The target was a maximum zone-centre phonon frequency without LO shift of 609.8 cm⁻¹, within 20.0 cm⁻¹, among 13 crystals of space group C2/m. Each candidate was calculated separately with PET-OMAD-S in UPET 0.3.1. The known values of mean atomic mass for the candidates were:

| candidate | mean atomic mass (u) |
|---|---|
| Na6ZnGe2 | 38.7 |
| YAlGaN3 | 37.9 |
| Sc4GaInN6 | 37.4 |
| Hf4Ti3N7 | 68.3 |
| TiTaAl6 | 48.8 |
| AlGaSbAs | 73.3 |
| Hf2Nb5N7 | 65.7 |
| NbReSi4 | 65.2 |
| NbWSi4 | 64.8 |
| Cu2AuSn3 | 113.4 |
| MgGeC2N4 | 22.1 |
| Ca6MgAu | 57.7 |
| ZnSn2Pb3Te6 | 140.8 |

The choice of candidates followed earlier results for crystals of space group C2/m, in which a higher mean atomic mass mostly came with a lower maximum zone-centre phonon frequency without LO shift.

The first candidate, MgGeC2N4, gave a maximum zone-centre phonon frequency without LO shift of 2021.0 cm⁻¹. Since the value was above the target, the search moved to a higher mean atomic mass with ZnSn2Pb3Te6, at 140.8 u, which gave 119.1 cm⁻¹. A linear estimate from the last two results placed the target near a mean atomic mass of 110.2 u. The closest remaining candidate was Cu2AuSn3, at 113.4 u, which gave 228.9 cm⁻¹. A result that low called for a lower mean atomic mass. The next candidate, AlGaSbAs, with a mean atomic mass of 73.3 u, gave 201.7 cm⁻¹. The result for AlGaSbAs moved away from the target, against the rule of thumb, so the mean atomic mass was not all that counted. The search went on. Since the value was below the target, the search moved to a lower mean atomic mass with TiTaAl6, at 48.8 u, which gave 341.3 cm⁻¹. Since the value was below the target, the search moved to a lower mean atomic mass with Sc4GaInN6, at 37.4 u, which gave 621.3 cm⁻¹. The result matched the target of 609.8 cm⁻¹ within the tolerance, so this crystal was the one sought.